At what biaxial strain in the (0001) plane does the density of SiC (wurtzite) come to 3.311 g/cm³, within 0.010 g/cm³? To answer this, we carried out PBEsol calculations with Quantum ESPRESSO. Runs could be performed only at -1.5, 0, +1.5 and +3 %.

We started at 0 %, which gives 3.220 g/cm³. At this point the value is too low. It is known that stretching a crystal usually lowers its density. Following this, we chose −1.5 %, which gives 3.308 g/cm³. This value is close enough to the target of 3.311 g/cm³, and no further runs are needed.